### Matching a required bulk modulus within a set of crystals that contain copper

The task is to pick out, from 13 crystals that contain copper, a crystal whose bulk modulus is 118.6 GPa within 6.0 GPa. Candidates are run one after another with r2SCAN in the unnamed code.

Formation energy for each candidate, from earlier calculations:

\begin{tabular}{lrr}
\hline
candidate & structure & formation energy (eV/atom) \\
\hline
Cu2HgGeTeSeS2 & Cm & -0.28 \\
In2Cu2SeS3 & C2 & -0.63 \\
Cu2HgSiSe4 & I-42m & -0.35 \\
Al3Cu & C2/m & -0.05 \\
Cu2PtRh & P4mm & -0.02 \\
GaCd2CuS4 & I-42m & -0.75 \\
TiAl2Cu & P-6m2 & -0.26 \\
Cu2HgSnTeSeS2 & Cm & -0.31 \\
V7Cu & I4/mmm & 0.04 \\
Al6CuW & P4/mmm & 0.00 \\
TiCu2Mo & Pmmm & 0.09 \\
AlCuRh & half-Heusler & -0.12 \\
CuIr & Pmmn & 0.11 \\
\hline
\end{tabular}

Past results for crystals that contain copper: where the formation energy is higher, the bulk modulus is mostly higher too. Choosing candidates on that basis. For CuIr, taken first, the calculated bulk modulus is 234.2 GPa. That is above the target. Moved to a lower formation energy with Cu2HgSiSe4, at -0.35 eV/atom. Result: 66.7 GPa. From a linear estimate the target should lie at a formation energy of about -0.21 eV/atom. The nearest candidate still untried is TiAl2Cu, at -0.26 eV/atom, which gives 119.9 GPa. This is the crystal sought (target 118.6 GPa). Search stopped after three runs.